For AlN (rock salt), we seek the share of Al replaced by Ga at which the volume per atom comes to 9.41 Å³ within 0.06 Å³, using PBEsol calculations in Quantum ESPRESSO. Calculations are available only at 0, 25, 50, 75 and 100 %, so the answer must be chosen from these settings.

The search begins at 75 % with a value of 9.15 Å³. The result lies below the target, but one run cannot tell which way the setting should move. A run at 50 % gives 8.89 Å³. A straight line through the two latest results gives about 100 % for the target. The nearest available setting, 100 %, yields 9.40 Å³. This agrees with the target of 9.41 Å³ within the tolerance, so the search ends after three runs.